The maximum zone-centre phonon frequency without LO shift of GaBSbP (P3m1) is to be brought to 667.2 cm⁻¹, within 3.0 cm⁻¹, by adjusting the biaxial strain in the (10-10) plane. All runs use PET-MAD-S 1.6 in UPET. Results can be obtained at -1.6, -0.8, 0, +0.8 and +1.6 %. Intermediate or additional settings are not available.

At 0 %, the initial calculation yields 673.6 cm⁻¹.
The first value lies above the target. To determine which way to proceed, a second calculation is made at +1.6 %, giving 649.2 cm⁻¹.
The target lies between the results at 0 % and +1.6 %, so +0.8 % is tried next. It gives 661.0 cm⁻¹.
No available setting meets the tolerance. The target of 667.2 cm⁻¹ lies between the results for 0 % and +0.8 %, which are neighbouring settings, yet neither result is close enough. The nearest is +0.8 %, with 661.0 cm⁻¹. Linear interpolation between the two results reaches the target at about +0.41 %.